Our goal is a density of 4.04 g/cm³, within 0.30 g/cm³, and the candidates are 13 crystals of space group I4/mmm. Each is calculated separately with PBEsol using VASP.

Below, the candidates are listed together with their mean atomic mass, which is already known.

| candidate | mean atomic mass (u) |
|---|---|
| Al3Ni | 34.9 |
| CaLa2Cu2O6 | 49.2 |
| K5NaAu2O2 | 64.4 |
| WAs2 | 111.2 |
| Hf2Hg | 185.9 |
| Er2BiO2 | 115.1 |
| Ca2Eu2As2O | 78.6 |
| Sr3V2O7 | 39.7 |
| WMoO6 | 47.0 |
| Cu4Ag5 | 88.2 |
| NbNi2Si2 | 53.3 |
| Li3Cl2F | 18.5 |
| GdAg2Si2 | 85.8 |

The choice of candidates is guided by what earlier results show for crystals of space group I4/mmm, namely that those with a higher mean atomic mass mostly have a higher density. Taking Sr3V2O7 first, we obtain 5.44 g/cm³. Because the last value is too high, the next candidate should have a lower mean atomic mass. Li3Cl2F, at 18.5 u, is chosen and yields 2.16 g/cm³. A linear estimate from the last two results places the target at a mean atomic mass of roughly 30.7 u. Among those left, Al3Ni, with 34.9 u, is nearest, and its result is 4.17 g/cm³. This crystal is therefore the one the search was looking for.